## Finding the uniaxial strain along y that gives Sb (R-3m) a chosen shortest interatomic distance

Aim of this experiment: find the uniaxial strain along y that brings the shortest interatomic distance of Sb (R-3m) to 2.951 Å (tolerance 0.001 Å). Method: PBE+D3(BJ), as implemented in the unnamed plane-wave code. The runs can only be carried out at the following settings: -0.4, 0, +2.5 and +4.19 %.

The starting point is 0 %, with a result of 2.934 Å.

Known from physics: stretching a crystal usually moves its atoms apart. With the current value too low, the search moves to +2.5 % and obtains 2.943 Å.

From a linear estimate through the two most recent runs, the target should lie at about +4.72 %. The next run is at +4.19 %, the nearest available setting, and gives 2.951 Å.

This lies within the tolerance around the target of 2.951 Å, so the search ends after three runs.